### In-plane Young's modulus across sheets that contain zirconium

There are 10 sheets that contain zirconium to choose from. We want one whose in-plane Young's modulus is 38.14 N/m, to within 2.00 N/m. The in-plane Young's modulus is calculated for each candidate in turn, with GPAW 26.7.0 at the PBEsol level.

Earlier calculations cover the mean nearest-neighbour distance of each candidate. The values are collected in this table.

| candidate | mean nearest-neighbour distance (Å) |
|---|---|
| ZrSe2 | 2.6729 |
| ZrO2 | 2.1010 |
| ZrSnS4 | 2.5451 |
| ZrTe2 | 2.8953 |
| ZrSeS | 2.5870 |
| ZrTeSe | 2.7349 |
| ZrS2 | 2.5472 |
| ZrS3 | 2.3380 |
| Zr2HfSe6 | 2.6611 |
| ZrPtSe4 | 2.5618 |

The choice is guided by earlier results for sheets that contain zirconium. They show that a larger mean nearest-neighbour distance mostly comes with a lower in-plane Young's modulus.

The search begins with Zr2HfSe6, which gives 66.41 N/m.

This is too high. So we pick a crystal with a larger mean nearest-neighbour distance: ZrTe2, at 2.8953 Å. It gives 39.50 N/m.

This crystal meets the target of 38.14 N/m within the tolerance. We stop here, after two runs.